**Searching crystals that contain germanium for a target elastic constant C11**

The target is an elastic constant C11 of 259.15 GPa, within 8.00 GPa. There are 10 crystals that contain germanium to choose from. Candidates are calculated one by one, using MACE-MPA-0 in MACE. For each candidate, the volume per atom has already been calculated. The values are collected below.

```
candidate	structure	volume per atom (Å³)
Si2Ge3Pb	I-4m2	24.6
Zr3Ge4Sn	P-43m	29.5
GeSn2Pb2	R3m	35.7
Hf3Co3Si2Ge	P-6	14.8
Pd4Si3Ge	R3	14.6
Pd6Si2Ge	P-6	14.8
TiNiGe	P-62m	14.0
MnGe3TeSe3	P4/mmm	23.0
HfSi4Ge2C3	P3m1	14.1
Fe3Ni6Si2Ge	P-3m1	11.7
```

Earlier results for crystals that contain germanium show a trend. Those with a larger volume per atom mostly have a lower elastic constant C11. This guides the choice.

The search begins with Pd4Si3Ge. The elastic constant C11 is 163.09 GPa. The result is below the target. A crystal with a smaller volume per atom is needed. Fe3Ni6Si2Ge has a volume per atom of 11.7 Å³, and it gives 257.48 GPa. The search ends here. This crystal is the one sought.